Question: at which biaxial strain in the (110) plane does the density of Ge (diamond) reach 5.16 g/cm³, within 0.02 g/cm³? Calculations with PET-OMat-S in UPET answer it. We can run at -1.5, 0, +1.5 and +3 % only.

The first run, at 0 %, gives 5.03 g/cm³.

The current result is too low. This points to −1.5 %, because stretching a crystal usually lowers its density, and the run at −1.5 % gives 5.15 g/cm³. This is within tolerance of the target, so the search ends.